The aim is to find the biaxial strain in the (0001) plane that brings the strain normal to the plane of TiTeSe (P-3m1) to -2.1 % within 0.3 %, using LDA calculations performed in CP2K. The available runs are restricted to the settings -2, -1, +1 and +2 %.

Starting at -1 %, the calculation returns 1.3 %. The last value was too high. Because a crystal that is stretched in a plane usually gets thinner across it, the search continued at +1 %, where the value is -1.5 %. The direction of the last step was correct, but the target was not reached. Continuing to +2 % gives -2.9 %. Neither +1 % nor +2 %, which are neighbours among the available settings, gives a result within the tolerance, although the target of -2.1 % lies between them. The nearest is +1 % with -1.5 %. Interpolating linearly, the target would be reached at about +1.4 %.